### Matching a given formation energy among crystals that contain lanthanum

Among 12 crystals that contain lanthanum, the one with a formation energy of −0.9603 eV/atom, within 0.1000 eV/atom, is sought. Candidates are calculated one after another with RPBE, using SIESTA. Known values of the mean atomic mass for all candidates are given in the table.

| candidate | structure | mean atomic mass (u) |
|---|---|---|
| Cs2NaLaCl6 | Fm-3m | 64.04 |
| RbLaHf2O6 | P4/mmm | 67.74 |
| Cs2LiLaCl6 | Fm-3m | 62.44 |
| La4As3N | Pm-3m | 99.30 |
| LaSc3O6 | R3 | 36.98 |
| La2CdGe | Amm2 | 115.72 |
| La3InN | Pm-3m | 109.11 |
| La2FeBiO6 | P-6m2 | 63.86 |
| LaAlAu3Si | P2/m | 130.81 |
| La3Ti2N3O4 | Immm | 51.54 |
| LaAl2BiO6 | R32 | 49.78 |
| RbLaZr2O6 | P4/mmm | 50.28 |

For crystals that contain lanthanum, a higher mean atomic mass has in earlier results usually been accompanied by a higher formation energy. The next candidate was selected accordingly.

LaAl2BiO6 is calculated first and gives −2.5365 eV/atom. To raise the result, a candidate with a higher mean atomic mass is selected: La4As3N (99.30 u), giving −1.2928 eV/atom. A linear estimate based on the two most recent results suggests a mean atomic mass near 112.54 u. Calculated next is La2CdGe, the nearest remaining at 115.72 u, giving −0.5454 eV/atom. A linear estimate from the last two results places the target near a mean atomic mass of 106.60 u. The closest remaining candidate is La3InN (109.11 u), which gives −0.8907 eV/atom. This crystal is therefore the one sought.